Finding the biaxial strain in the (110) plane that gives LaCuSO (P4/nmm) a chosen density

The task is to find the biaxial strain in the (110) plane at which LaCuSO (P4/nmm) has a density of 6.023 g/cm³, to within 0.005 g/cm³. The calculations use PET-OMat-S in UPET 0.3.1. Only the following settings are available for runs: 0, +0.5, +1 and +1.5 %.

A first calculation at 0 % yields 6.128 g/cm³. Here stretching a crystal usually lowers its density. With the value so far too high, that places the next run at +0.5 %, and the result there is 6.094 g/cm³.

Drawing a straight line through the last two results, we expect the target near +1.54 %. We run at +1.5 %, the closest setting available, and obtain 6.023 g/cm³. That is within the tolerance, and the search is complete.